For Sr2Bi (I4/mmm), a volume per atom of 38.44 Å³ is targeted, with a tolerance of 0.40 Å³. The share of Sr replaced by La is varied, and each setting is calculated with SevenNet-0 in SevenNet. The available runs cover the settings 0, 25, 50, 75 and 100 %. No other setting can be run.

The search begins at 25 %, which gives 39.21 Å³. The value exceeds the target. A second setting, 0 %, is tried to see how the result responds. It gives 40.27 Å³. A straight line through the last two runs reaches the target at about 43 %. The nearest available setting is 50 %, which gives 37.12 Å³. The target of 38.44 Å³ is not reached within the tolerance by any available setting. It lies between the results for 25 % and 50 %, which are neighbours in the range. The result for 25 % is nearer, at 39.21 Å³. A linear estimate puts the target at about 34 %.